### The strain along [11-20] under uniaxial stress that gives CoNi2Cu (R3m) a chosen density

The search varies the strain along [11-20] under uniaxial stress until the density of CoNi2Cu (R3m) matches 8.95 g/cm³ within 0.01 g/cm³, using PET-OMat-S in UPET. Runs are possible at -2.4, -1.2, 0, +1.2 and +2.4 % only.

The first run, at 0 %, gives 9.04 g/cm³. The value so far is too high. Since stretching a crystal usually lowers its density, the search moves to +1.2 %, which gives 9.00 g/cm³. A straight line through the last two runs reaches the target at about +2.7 %. The nearest available setting is +2.4 %, and it gives 8.96 g/cm³. The value falls within the tolerance of the target, which ends the search.